The biaxial strain in the (001) plane at which NaLiH2 (P4/mmm) reaches a given density

The question here is what biaxial strain in the (001) plane brings the density of NaLiH2 (P4/mmm) to 1.254 g/cm³, within 0.004 g/cm³. Runs with PBE+D3(BJ) in VASP 6.6.1 are used to find it. Within this data set, results can only be looked up at -2, -1, 0, +1 and +2 %.

The first setting tried is -2 %, and the result is 1.300 g/cm³.
We know that stretching a crystal usually lowers its density. With the value so far too high, the next run is placed at -1 %. It gives 1.278 g/cm³.
The last two runs define a straight line that meets the target at about +0.1 %. The nearest setting available is 0 %, where the calculation gives 1.257 g/cm³.
That lies close enough to the target of 1.254 g/cm³, so no further runs are needed.